Using PBEsol in VASP, the pressure is varied until the density of Sc3AlInN5 (R3m) lies within 0.01 g/cm³ of 5.42 g/cm³. The available settings were limited to 0, 2, 4 and 6 GPa.

The search begins at 0 GPa, with a result of 5.28 g/cm³. The value so far is too low. Since pressure raises the density, the next setting is 2 GPa, which gives 5.33 g/cm³. According to a straight line through the two latest runs, the target should be met near 5.6 GPa. The nearest setting, 6 GPa, gives 5.42 g/cm³. Here the target of 5.42 g/cm³ is met within the tolerance, after three runs in total.

Below, the runs are collected in the order in which they were performed.

```
pressure (GPa)  density (g/cm³)
0                          5.28
2                          5.33
6                          5.42
```